Among 12 films with (101) faces that contain oxygen, one with a band gap of 5.273 eV (tolerance 0.200 eV) is sought. Candidates are calculated one after the other with PBEsol in the unnamed code. For each candidate, the mean nearest-neighbour distance is already known from previous calculations. The values are:

```
candidate      crystal structure                   film  mean nearest-neighbour distance (Å)
GdNbO4(101)               I4_1/a                  4.7 Å                               1.9503
TlNi2SO(101)                   –  7 Å, O at the surface                               2.1224
TiO2(101)               I4_1/amd                 10.5 Å                               1.8595
Y2BiO2(101)               I4/mmm                  3.7 Å                               2.3292
CaWO4(101)                I4_1/a                 14.2 Å                               1.8818
GeO2(101)                 rutile                 12.1 Å                               1.8286
ZrSO(101)                 P4/nmm                  9.3 Å                               2.2616
MgTaNbO6(101)            P-42_1m                  8.4 Å                               1.8981
HfGeO4(101)               I4_1/a                  4.4 Å                               1.7978
YVO4(101)                 I4_1/a                  9.1 Å                               1.7943
Sr3Al2O6(101)             I4/mmm                 11.0 Å                               2.0169
SiO2(101)               P4_12_12                  8.2 Å                               1.6311
```

Since earlier results for films with (101) faces that contain oxygen show that a larger mean nearest-neighbour distance mostly goes with a smaller band gap, the mean nearest-neighbour distance serves as a guide in this search.

The search begins with GdNbO4(101). Its calculated band gap is 2.856 eV. To bring the value up, we go to a smaller mean nearest-neighbour distance. The candidate SiO2(101), at 1.6311 Å, gives 5.323 eV. This is the crystal that was looked for, so the search ends here.